**Finding the biaxial strain in the (111) plane at which V3Si (Pm-3n) reaches a given density**

At what biaxial strain in the (111) plane does the density of V3Si (Pm-3n) reach 5.849 g/cm³, to within 0.010 g/cm³? We answer this with calculations using PBE in SIESTA. In this exercise the calculations can be carried out only at the settings -3, -2, -1 and 0 %, so the answer must be chosen from among these values.

Our first run is made at 0 %, and it gives 5.723 g/cm³.
At this stage the value is too low. It is known that stretching a crystal usually lowers its density, and so the setting -2 % should bring the value closer to the target. The run gives 5.848 g/cm³.
Since this is close enough to the target of 5.849 g/cm³, no further runs are needed.